Using PW91 in GPAW, I searched for the thickness of a film with (11-20) faces that brings the minimum direct gap of MgZn3Se2S2 (P3m1) to 3.05 eV, within 0.05 eV. Before these calculations, the crystal structures were relaxed with PBE. The settings are limited to 4, 6, 8 and 10 Å, so any run has to use one of them.

The search began at 6 Å, with a result of 2.41 eV.
The result lies below the target, but one run says nothing about the direction, so I added a run at 4 Å. That gave 3.06 eV.
Since this lies within the tolerance, no further runs were needed. The search took two runs in total.